Electron affinity of WSe2 (P6_3/mmc) against number of layers, aiming for a target value

We want the number of layers that brings the electron affinity of WSe2 (P6_3/mmc) to 3.72 eV, give or take 0.02 eV. Calculations with PBEsol, run in PySCF 2.15.1, are used to find it. Before these calculations, all structures were relaxed with rev-vdW-DF2. For reference, the available settings are 1, 2, 3 and 5 layers, and no others.

Starting at 5 layers, the result is 3.80 eV. Value too high on the first run, at the limit of the range. With only one side left to try, 2 layers is the obvious next step. It returns 3.64 eV. The target lies between the results at 2 layers and 5 layers, so the next run is at 3 layers, between the two. It gives 3.73 eV. This meets the target of 3.72 eV to within the tolerance, and the search ends.